I need the pressure at which Ta2Nb5VN8 (P3m1) has a change in volume per atom of −1.211 %, with a tolerance of 0.200 %. To find it I ran PET-MAD-S 1.6 calculations in UPET 0.3.1 at several settings. Runs are available only at 3, 6, 9 and 12 GPa.

Starting point: 9 GPa, with a result of −3.746 %. This is below the target, but one run alone does not show the trend. The second run, at 6 GPa, gives −2.580 %. The straight line through the last two results meets the target at about 2.5 GPa. At 3 GPa, the closest setting, the result is −1.337 %. That is within tolerance, so I stopped there.